The question is which of 11 crystals of three elements has a minimum direct gap of 3.5 eV, within 0.1 eV. The minimum direct gap is calculated for one candidate at a time with r2SCAN in VASP. The structures used here come from an earlier relaxation with PBE.

Already known for all candidates is the mean atomic mass. It appears in the table.

| candidate | mean atomic mass (u) |
|---|---|
| AlIn2As3 (P3m1) | 80 |
| Mg5CdO6 (C2/m) | 27 |
| ZnSnO2 (Pm) | 54 |
| CsClO3 (Pmn2_1) | 43 |
| Zr3TiO8 (C222) | 37 |
| LuBiO3 (P3m1) | 86 |
| ReTeS (F-43m) | 115 |
| Zn2SnO4 (Pbam) | 45 |
| ScGaN2 (R3m) | 36 |
| Zn2GeO3 (P3m1) | 42 |
| Si3Ge3N8 (P-6) | 30 |

This search draws on earlier results for crystals of three elements. In those, the minimum direct gap was mostly smaller when the mean atomic mass was higher. The next candidate is chosen accordingly. First, Zn2SnO4 is calculated. It gives 1.7 eV. The target is higher. Hence Mg5CdO6 is tried, whose mean atomic mass is lower at 27 u. Its value is 3.7 eV. The linear estimate from the last two results is a mean atomic mass of roughly 29 u. Si3Ge3N8, with 30 u, is the closest of those left, and its result is 3.6 eV. The crystal matches the target within the tolerance. No further candidates are needed.